Crystals that contain oxygen screened for a given density

The task was to find which of 12 crystals that contain oxygen had a density of 5.283 g/cm³, within 0.200 g/cm³. The density was calculated with PBEsol in Quantum ESPRESSO for one candidate at a time. The table below gives the mean atomic mass of every candidate, which was known beforehand.

```
candidate    structure  mean atomic mass (u)
SrCa3Al6O13        R3m                    25
Ru2SiO           P-6m2                    62
TaNb2VO10          P-4                    41
LiZr2BiO6         Pmm2                    49
AuO2            rutile                    76
Li2CdSiO4         C2/m                    27
MgIn2GeO6       P4/mmm                    42
BaSr3O4          Pm-3m                    58
YFeO3         P6_3/mmc                    39
AlCuO2          Pna2_1                    31
BaFeSn2O6       P4/mmm                    53
Ca2TiVO6        P4/mmm                    27
```

Previous results for crystals that contain oxygen pointed to a higher density in those with a higher mean atomic mass, and this served as the guide for the search. MgIn2GeO6 was taken first, and its density came out at 6.499 g/cm³. With the result too high, we chose Li2CdSiO4, whose mean atomic mass of 27 u was lower. Its calculation gave 4.700 g/cm³. A linear estimate based on the last two results gave a mean atomic mass of about 32 u. AlCuO2, with 31 u, came nearest of the candidates left and gave 4.660 g/cm³. With AlCuO2, the result moved away from the target although the rule of thumb suggested otherwise, so the mean atomic mass was not the only factor at work. The search continued. With the result too low, we chose YFeO3, whose mean atomic mass of 39 u was higher. Its calculation gave 5.248 g/cm³. This crystal met the requirement, and no further candidates were checked.